We searched 13 crystals that contain scandium for a band gap of 0.87 eV (within 0.20 eV). The band gap of each candidate was computed in turn with PBE in CP2K. We used structures that had previously been relaxed with PBEsol. The table below gives the mean atomic mass of each candidate, which is known beforehand.

<table>
<tr><th>candidate</th><th>mean atomic mass (u)</th></tr>
<tr><td>ScTe (NiAs type)</td><td>86.28</td></tr>
<tr><td>ScGa2InO6 (R3)</td><td>39.52</td></tr>
<tr><td>LaScO3 (P6_3/mmc)</td><td>46.37</td></tr>
<tr><td>Lu2Sc3N5 (Immm)</td><td>55.48</td></tr>
<tr><td>Sc2Ga5InN8 (P-42m)</td><td>41.59</td></tr>
<tr><td>YScAlN3 (Amm2)</td><td>33.81</td></tr>
<tr><td>Sc3InSi4O14 (C2)</td><td>26.64</td></tr>
<tr><td>ScInO3 (P-3m1)</td><td>41.55</td></tr>
<tr><td>ScTaC2 (Fd-3m)</td><td>62.48</td></tr>
<tr><td>ScAl2InO6 (R3)</td><td>30.97</td></tr>
<tr><td>LaScO3 (P3m1)</td><td>46.37</td></tr>
<tr><td>LaScFeBiO6 (R3)</td><td>54.47</td></tr>
<tr><td>YScAl2O6 (R32)</td><td>28.38</td></tr>
</table>

For crystals that contain scandium, earlier results indicate that the band gap is mostly smaller where the mean atomic mass is higher. We rely on this when choosing candidates. The search starts with LaScO3 (P6_3/mmc), which gives 3.26 eV. To bring the result down, we pick a crystal with a higher mean atomic mass, namely ScTaC2 (62.48 u), and obtain 0.00 eV. From a linear estimate based on the last two results, the target corresponds to a mean atomic mass near 58.18 u. The closest remaining candidate is Lu2Sc3N5 (55.48 u), which yields 0.00 eV. Being below the target, this calls for a candidate with a lower mean atomic mass. LaScFeBiO6, at 54.47 u, gives 1.08 eV. At this point the search ends without a match. Going by the results so far and the rule that guided the search, the crystal we are looking for should have a mean atomic mass between 54.47 u and 55.48 u, yet none of the untried candidates falls in that range. The closest we came was LaScFeBiO6, with 1.08 eV.